**Strain along a shortest lattice vector under uniaxial stress as a control on the band gap of W2SeS3 (single layer)**

For W2SeS3 (single layer), the goal is a band gap of 1.701 eV within 0.010 eV, and the strain along a shortest lattice vector under uniaxial stress that gives it is sought through LDA calculations in PySCF. Before these calculations, all structures were relaxed with PBE. The available settings were limited to 0, +1, +2 and +4 %.

Starting at 0 %, the calculation gives 1.735 eV.

With the first setting already at the limit of the range and its result too high, every remaining candidate lies on one side. Next in line is +1 %, with a result of 1.702 eV.

This is within the tolerance, and the search ends after two runs.